Finding the pressure that gives SrTi2PbO6 (I-42m) the wanted change in volume per atom

Using MACE 0.3.16 with MACE-MPA-0, I looked for the pressure at which the change in volume per atom of SrTi2PbO6 (I-42m) came to −2.33 %, allowing a deviation of 0.30 %. The calculations could only be run at 4, 8, 12 and 16 GPa.

At 12 GPa, the first result was −5.87 %. The result fell short of the target, and I did not yet know which way to go, so I ran 4 GPa next to find out. It gave −2.16 %. With that run inside the tolerance, the search was complete after two runs.